# Which of the crystals that contain lead has the wanted formation energy

This section searches 10 crystals that contain lead for one with a formation energy of 0.6380 eV/atom. A deviation of 0.0800 eV/atom is allowed. Each candidate is calculated separately with PBEsol in GPAW. For all candidates, the mean atomic mass is already available. The following table lists it.

```
candidate	mean atomic mass (u)
Si2Ge2SnPb (Cm)	88
CaPbO2 (P-6m2)	70
PbO (NiAs type)	112
GePb4C (Cm)	152
Ca2TiPbO6 (I4/m)	43
Ge2Pb2TeSe2S (P4/mmm)	110
Cs2SnPbCl6 (Fm-3m)	80
Zn3Pb3SeS5 (P3m1)	88
ScTaPb2S6 (Fm-3m)	83
CaWPb2O6 (Fm-3m)	73
```

We use a trend to guide the search. For crystals that contain lead, earlier results link a higher mean atomic mass to a higher formation energy in most cases.

The first crystal to be calculated is CaWPb2O6. It gives -1.9487 eV/atom. The value lies below the target. A crystal with a higher mean atomic mass is therefore next. This is GePb4C, at 152 u. The result is 0.6033 eV/atom. The result lies within the tolerance. This crystal is the answer, found after two runs.